For SrC2 (I4/mmm), the strain along [110] under uniaxial stress giving a transverse strain of 0.24 % within 0.03 % is searched for, using PBEsol as implemented in Quantum ESPRESSO. The settings considered here are restricted to -2, -1, +1 and +2 %.

An initial run is made at +1 % and results in -0.12 %. It is known that a crystal that is stretched in one direction usually shrinks across it. With the current value too low, the calculation was therefore repeated at -2 %, which yielded 0.26 %. With this value, the target of 0.24 % is met within the tolerance, so the search was ended after two runs. Interpolated between the calculated points, exactly 0.24 % would be obtained at approximately -1.84 %.